Determination of the biaxial strain in the (001) plane at which NiRuGe2 (P4/mmm) attains a target density of states near the Fermi level

Calculations with WC in Elk were used to establish the biaxial strain in the (001) plane at which NiRuGe2 (P4/mmm) attained a density of states near the Fermi level of 0.617 states/eV per atom, with a tolerance of 0.004 states/eV per atom. Prior to these calculations, the structures were relaxed with PBE. The grid of settings comprised -1.5, 0, +1.5 and +3 % only.

The search began at 0 %, where the value was 0.563 states/eV per atom. A second run was needed to determine the direction, because the value was too low. At +3 % it gave 0.618 states/eV per atom. This agreed with the target of 0.617 states/eV per atom within the tolerance, and no more runs were needed after two runs. An interpolation of the results indicated that exactly 0.617 states/eV per atom would be obtained at roughly +2.95 %.